### Dependence of the Drude plasma energy of CuAu (P4/mmm) on strain along [001] under uniaxial stress

Calculations with PBEsol in the unnamed code are used to determine the strain along [001] under uniaxial stress at which CuAu (P4/mmm) has a Drude plasma energy of 7.84 eV, within 0.03 eV. Because the runs were restricted to -3, -1.5, 0, +1.5 and +3 %, intermediate settings are not considered here.

Starting at 0 %, the calculation returns 8.13 eV. This is above the target, and a single run does not show in which direction to move, so a second run is made at −1.5 %. It gives 8.25 eV. A linear estimate based on the last two results gives about +3.6 %. At +3 %, the nearest available setting, the value is 7.84 eV. This lies within the tolerance, and the search ends.